Here the question is at what biaxial strain in the (010) plane the density of Ti3CN2 (Immm) comes to 5.45 g/cm³ within 0.02 g/cm³, and it is answered by PBEsol calculations run in VASP. At -2.4, -1.2, 0, +1.2 and +2.4 %, and at no other setting, runs could be performed.

At 0 %, the initial value is 5.35 g/cm³. Given that stretching a crystal usually lowers its density, and that the value so far is too low, the next setting is −2.4 %. It gives 5.57 g/cm³.

The linear estimate based on the last two runs is about −1.1 %. Running at the nearest available setting, −1.2 %, yields 5.46 g/cm³. The result meets the target of 5.45 g/cm³ within the tolerance, which ends the search.